The question addressed here is at which biaxial strain in the (001) plane the density of ZrTi3CrN5 (I4mm) equals 6.001 g/cm³ to within 0.010 g/cm³. Calculations with PET-OMat-S in UPET 0.3.1 are used to answer it. The available runs are restricted to the settings -2.4, -1.6, -0.8 and 0 %.

The search starts at -0.8 %, where the result is 5.938 g/cm³. It is known that stretching a crystal usually lowers its density. With the present value too low, the appropriate next setting is -1.6 %, and it gives 6.006 g/cm³. The value is within the tolerance of the target, so the search stops here, after two runs in total.